The aim is to locate the strain along [0001] under uniaxial stress for which KNbO3 (R3m) has a maximum zone-centre phonon frequency without LO shift of 567 cm⁻¹, accurate to 2 cm⁻¹, and VASP 6.6.1 calculations at the PBE level serve this purpose. Only the settings -2, -1, 0, +1 and +2 % are accessible to the calculations, which restricts the comparison to these points.

At +2 %, the initial calculation yields 606 cm⁻¹. A value that is too high at the very end of the range leaves only the settings on one side to be tried, and the search accordingly moved to 0 %, where the result was 586 cm⁻¹. Drawing a straight line through the last two points suggests roughly -1.9 %, so the run is made at the nearest setting, -2 %, which yields 567 cm⁻¹. This lies within the tolerance, and the search ended there.